# Ir (fcc): pressure required for a target mean nearest-neighbour distance

At what pressure does the mean nearest-neighbour distance of Ir (fcc) come to 2.770 Å, within 0.001 Å? This is settled by calculations with GFN1-xTB in tblite. Runs could be performed at 0, 1.5, 3 and 4.5 GPa and at no other settings.

At 0 GPa, the first run yields 2.783 Å. The result is too high, and because pressure usually brings the atoms closer together, the search moves to 1.5 GPa, where the value is 2.777 Å.

By a linear estimate from the last two runs, the target lies at about 3.3 GPa. The nearest setting, 3 GPa, yields 2.771 Å. This is close enough to the target, and three runs suffice.